At which share of Sn replaced by Pb does the lattice parameter a of SiGeSn (Cm) reach 13.8888 Å, within 0.0100 Å? Calculations with PBEsol in GPAW 26.7.0 are used to answer this question. Within this study, a crystal can be computed at 0, 25, 50, 75 and 100 % only.

At 75 %, the starting point, the calculation returns 13.9407 Å. The result is too high. To learn which way the value moves, a second calculation is made at 100 %, which returns 13.9956 Å. A linear estimate from the two most recent results points to roughly 51 %. The closest setting that can be used is 50 %, and it yields 13.8868 Å. The result falls within the tolerance, which concludes the search.